Here is the question. Which of these 10 films that contain tin has a surface energy of 0.17 J/m², within 0.03 J/m²? We calculate the surface energy one candidate at a time, with MACE-MPA-0 in MACE.

We start from what earlier calculations give us. That is the mean nearest-neighbour distance of every candidate, listed below.

| candidate | crystal structure | film | mean nearest-neighbour distance (Å) |
|---|---|---|---|
| Ni3Ag2Sn2(010) | Cm | 8.0 Å | 2.5398 |
| Sr2HfSnO6(100) | I4/m | 5.7 Å | 2.1008 |
| Cd2SnO4(010) | Pbam | 10.0 Å | 2.1360 |
| LaNi2SiSn(100) | I4mm | 4.3 Å | 2.4189 |
| Cu2AgSn(001) | Cmcm | 8.8 Å | 2.7071 |
| ZnSnN2(11-20) | R3m | 5.1 Å | 1.9934 |
| Si3GeSn2C4(11-20) | R3m | 6.8 Å | 1.9928 |
| SnBi(001) | Cmce | 13.0 Å | 3.1265 |
| Li2SnN2(10-11) | P-3m1 | 5.0 Å | 2.1076 |
| Sn4PbSe5(100) | I4/mmm | 8.6 Å | 2.8169 |

For films that contain tin, a larger mean nearest-neighbour distance mostly goes with a lower surface energy. That is what earlier results show. So it guides which candidate we pick. We calculate Cd2SnO4(010) first and get 0.80 J/m². Too high. We move to Sn4PbSe5(100), whose mean nearest-neighbour distance is larger at 2.8169 Å. That gives 0.16 J/m². That result falls inside the tolerance. The search ends here with this crystal, after two runs.